We want to find the strain along [110] under uniaxial stress that brings the mean nearest-neighbour distance of ZnAl4CdO8 (F-43m) to 1.9414 Å, with a tolerance of 0.0008 Å, using MACE-MPA-0 calculations in MACE. We are restricted to the settings 0, +1.5, +3 and +4.5 %, and no other runs can be performed.

We begin at 0 % and obtain 1.9527 Å. The first run sat at the very edge of the available settings, and its value came out too high. That leaves only one direction in which to move, so the next run uses +3 %. The result is 1.9416 Å. This falls within the tolerance, and with it the search ends after two runs in all.